To find a Drude plasma energy of 5.559 eV, within 0.100 eV, among 11 crystals that contain aluminium, we evaluate the candidates one at a time with PBEsol in VASP 6.6.1.

Earlier calculations supply the Fermi velocity for all candidates, and the table below lists them.

```
candidate     structure  mean Fermi velocity (×10⁵ m/s)
TiAl2Rh          P4/mmm                             3.8
AlCuIr2            P3m1                             2.8
AlCuIr             P3m1                             5.6
LiAl2Rh         Heusler                             8.2
TiAlAg             I4mm                             3.8
TiAl3            I4/mmm                             4.6
AlCoPt     half-Heusler                             2.2
AlCu3        Cu3Au type                            10.6
AlNiRuW           F-43m                             3.0
AlCuPt             P3m1                             7.0
Nb2AlC             R-3m                             4.2
```

Earlier results indicate that, within crystals that contain aluminium, the Drude plasma energy is mostly higher where the Fermi velocity is higher. This trend guides the selection.

1. We begin with TiAl3 and obtain 4.216 eV.
2. That is too low, so the next candidate has a higher Fermi velocity: AlCuPt, at 7.0 ×10⁵ m/s. It gives 6.989 eV.
3. The linear estimate from the two latest results points to a Fermi velocity near 5.8 ×10⁵ m/s. The closest remaining candidate is AlCuIr, at 5.6 ×10⁵ m/s, which yields 5.614 eV.

This matches the target of 5.559 eV, and the search stops after three runs.